**Protocol: the pressure needed for a target density of Hf2Nb (P-3m1)**

At which pressure does the density of Hf2Nb (P-3m1) come to 11.87 g/cm³, within 0.02 g/cm³? I settle this with MACE-MPA-0 calculations in MACE. The set of settings I can compute is fixed to 0, 1, 2 and 4 GPa, and no other setting can be checked.

I start at 0 GPa. The result is 11.78 g/cm³.

The last run left the value too low. Given that pressure raises the density, the next setting should be 2 GPa. With it I get 11.97 g/cm³.

The linear estimate from the last two runs is about 0.9 GPa. The closest setting is 1 GPa. It gives 11.88 g/cm³.

The result lies within the tolerance. I end the search after three runs.

The following table records each of the runs above, in the order in which they were made.

```
pressure (GPa)  density (g/cm³)
0                         11.78
2                         11.97
1                         11.88
```